Question: at which share of Ga replaced by In does the density of GaAlP2 (R3m) reach 3.486 g/cm³, within 0.020 g/cm³? We answer this with PBE calculations in VASP 6.6.1. Runs can be done at 0, 33.3, 66.7 and 100 % and nowhere else. Any answer has to come from one of these settings.

Starting point: 33.3 %. This gives 3.326 g/cm³. We are below the target. With one point the direction is unclear, so the next run is at 66.7 %. It yields 3.472 g/cm³. This matches 3.486 g/cm³ within the tolerance. No further runs are needed.